Calculations with GFN1-xTB in tblite are used to determine the pressure at which the volume per atom of AlGa5As4P2 (R3) equals 21.3 Å³, within 0.1 Å³. Runs can be performed at 0, 2, 4 and 6 GPa, and at no other setting.

At 0 GPa, the first run yields 23.1 Å³.

It is known that pressure lowers the volume per atom. As the value was too high, the search moved to 4 GPa, and the result was 21.8 Å³.

A linear estimate based on the last two runs points to about 5.5 GPa, and the nearest available setting, 6 GPa, yields 21.3 Å³.

The deviation from the target is within the tolerance. The search therefore ends.